Selection among crystals that contain oxygen of a crystal with a prescribed volume per atom

The following question is considered: which of 10 crystals that contain oxygen has a volume per atom of 12.4 Å³, within 0.2 Å³? The volume per atom is obtained with CHGNet 0.3.0+D3(BJ) in the chgnet package, one candidate after another.

The following table gives the mean atomic mass of the candidates, which is available before any calculation is made.

| candidate | mean atomic mass (u) |
|---|---|
| ScInO3 (C2/m) | 42 |
| Li2TaNbO6 (R3) | 38 |
| BaEuHfTiO6 (F-43m) | 61 |
| SnO2 (rutile) | 50 |
| LuTiClO3 (C2/m) | 51 |
| SiGeO4 (Cmmm) | 27 |
| Cu5Ag3O4 (Cm) | 59 |
| LaAlO3 (R-3c) | 43 |
| BaSrTi2O6 (P4/mmm) | 42 |
| AlGaO3 (C2/m) | 29 |

For crystals that contain oxygen, a higher mean atomic mass has mostly been found to go with a larger volume per atom in earlier results, and the choice of the next candidate is guided accordingly. The calculation is first performed for SiGeO4, yielding a volume per atom of 8.7 Å³. A crystal with a higher mean atomic mass is needed because the last value is too low. The choice falls on SnO2 (mean atomic mass 50 u), which gives 12.4 Å³. Since this value lies within the tolerance, the crystal is identified as the one that was sought, two runs having been made in all.